The search looks for the pressure that brings the volume per atom of W2Se3S (P-3m1) to 18.987 Å³ within 0.020 Å³, using PBE+D3(BJ) calculations in GPAW. Each run must use one of the following settings: 0, 0.5, 1 and 1.5 GPa.

Starting at 1 GPa, the result is 18.829 Å³. The value is too low, and pressure lowers the volume per atom. The next setting is therefore 0 GPa, with a result of 19.170 Å³.

A straight line through the last two runs reaches the target at about 0.54 GPa. The nearest available setting, 0.5 GPa, gives 18.991 Å³. That is close enough to 18.987 Å³, and no further runs are made.